This memo reports a search for the biaxial strain in the (001) plane at which VSbTe4 (Pmn2_1) has a volume per atom of 25.999 Å³, to within 0.010 Å³. All runs use PBE+D3(BJ) in VASP 6.6.1. Only the following settings can be checked: -3, -2, -1 and 0 %.

First, at 0 %: 26.107 Å³.
So far the value is too high, and stretching a crystal usually gives it more volume. On that basis -2 % is next. Outcome: 25.997 Å³.
The result meets the target (25.999 Å³) within tolerance. Search complete.
An exact value of 25.999 Å³ would correspond to roughly -1.96 %, interpolated between runs.